## Finding the biaxial strain in the (111) plane that gives Ti (fcc) a target Fermi velocity

The aim was a Fermi velocity of 3.552 ×10⁵ m/s for Ti (fcc), to within 0.006 ×10⁵ m/s, by adjusting the biaxial strain in the (111) plane. The calculations used optB86b-vdW in VASP. It should be said that the calculations are restricted to -0.8, 0, +0.8 and +1.6 %.

At 0 %, the calculation gives 3.507 ×10⁵ m/s.

This falls short of the target. To find out which direction raises it, a second run at -0.8 % was made, giving 3.548 ×10⁵ m/s.

This lies within the tolerance, so the search ends here.